## Finding the shear strain between [001] and [110] that gives AlAs (zinc blende) a set mean nearest-neighbour distance

We look for the shear strain between [001] and [110] that brings the mean nearest-neighbour distance of AlAs (zinc blende) to 2.450 Å, to within 0.001 Å, with PBEsol calculations run in VASP. Calculations are limited to the settings 0, +1.2, +2.4 and +3.6 %.

At +1.2 %, the first result is 2.455 Å. That is too high, and one run does not show which way to go, so a second run follows at +2.4 %: 2.449 Å. That meets the target 2.450 Å within the tolerance. Search complete after two runs.